# Screening crystals of space group R-3 for a target maximum zone-centre phonon frequency without LO shift

We look among 16 crystals of space group R-3 for one with a maximum zone-centre phonon frequency without LO shift of 828 cm⁻¹, within 9 cm⁻¹. The maximum zone-centre phonon frequency without LO shift is calculated for one candidate at a time, with PBEsol in Quantum ESPRESSO.

Known values of volume per atom from earlier calculations:

| candidate | volume per atom (Å³) |
|---|---|
| ScAlBi2O6 | 12.02 |
| Li8PbO6 | 9.19 |
| LiTaO3 | 11.10 |
| SiGe3O8 | 8.36 |
| Li3AlH6 | 8.55 |
| ScInBi2O6 | 14.23 |
| MgGeS3 | 18.81 |
| La2ScAlO6 | 11.85 |
| La2ZnNiO6 | 11.36 |
| Li2SbPO6 | 8.84 |
| Ba2LaTaO6 | 15.85 |
| ScGaBi2O6 | 12.60 |
| Li2NbSbO6 | 10.53 |
| Ca3WO6 | 13.70 |
| Li2VSbO6 | 9.77 |
| SrSnO3 | 14.64 |

This trend holds for crystals of space group R-3 in earlier results: a larger volume per atom mostly means a lower maximum zone-centre phonon frequency without LO shift. It guides the next choice.

We start with ScInBi2O6. It gives 637 cm⁻¹.

Since the value is too low, we try ScAlBi2O6. Its volume per atom of 12.02 Å³ is smaller. The result is 690 cm⁻¹.

Below the target, the search moves to a smaller volume per atom and takes Li2NbSbO6 (10.53 Å³). This gives 826 cm⁻¹.

The tolerance is met. The search is complete after three runs.